Goal: among 14 crystals of space group I-4 that contain oxygen, find one with a minimum direct gap of 9.14 eV within 0.20 eV. Each candidate is calculated in turn with HSE06@PBE using GPAW. Structures used here were relaxed beforehand with PBEsol.

Known values of mean atomic mass for the candidates are as follows.

| candidate | mean atomic mass (u) |
|---|---|
| AlAsO4 | 27.65 |
| BaW2PbO8 | 70.02 |
| Zr2HfSiO8 | 43.08 |
| BiAsO4 | 57.98 |
| LiAuRe2O8 | 58.69 |
| BPO4 | 17.63 |
| BNO4 | 14.80 |
| AlNO4 | 17.50 |
| SrZrHfPbO6 | 66.05 |
| AlPO4 | 20.33 |
| KLaAu4O8 | 78.13 |
| SiGeSn2O8 | 38.84 |
| GaPO4 | 27.45 |
| BaSrW2O8 | 60.05 |

Among crystals of space group I-4 that contain oxygen, earlier results show that a higher mean atomic mass mostly goes with a smaller minimum direct gap, and the choice follows this.

First up: AlPO4, with a minimum direct gap of 7.56 eV.

That is too low, so a crystal with a lower mean atomic mass is next: BNO4, whose mean atomic mass is 14.80 u. It gives 9.22 eV.

That matches the target of 9.14 eV, so this is the crystal the search was looking for. Total: two runs.